I search 10 crystals of space group Cm for a minimum direct gap of 1.6 eV, within 0.1 eV. Each candidate gets its own rSCAN calculation in VASP. From earlier calculations, the candidates have the following values of mean nearest-neighbour distance.

```
candidate     mean nearest-neighbour distance (Å)
In4As3P                                     2.601
ZrHfPb2Se6                                  2.594
Ta3NbN4O4                                   1.951
Ta3SbN4O4                                   1.945
Mg2In2CdSiO8                                1.924
AlBN2                                       1.660
Al4As3P                                     2.414
Ga3InAs4                                    2.478
Ta3BiN4O4                                   1.966
Ga4As3P                                     2.407
```

I let earlier results for crystals of space group Cm guide the choice. In those, the minimum direct gap is mostly smaller where the mean nearest-neighbour distance is larger. First comes AlBN2. Its minimum direct gap is 5.1 eV. That is too high, so I take a crystal with a larger mean nearest-neighbour distance next: Ga3InAs4, whose mean nearest-neighbour distance is 2.478 Å. It gives 0.4 eV. That is too low, so I take a crystal with a smaller mean nearest-neighbour distance next: Ta3BiN4O4, whose mean nearest-neighbour distance is 1.966 Å. It gives 1.6 eV. This lies within the tolerance, so the search ends with this crystal after three runs.